At which biaxial strain in the (001) plane does the band gap of ZrO2 (P4_2/nmc) come to 4.764 eV, within 0.010 eV? Calculations with LAK in VASP answer this. The settings that can be run are -2.4, -1.6, -0.8 and 0 %, and nothing in between.

The first run, at 0 %, gives 4.686 eV. Since the starting setting was an extreme one and its result came out too low, the search can only move in one direction. Trying -0.8 % gives 4.763 eV. That is close enough to 4.764 eV to lie within the tolerance, so the search stops after two runs.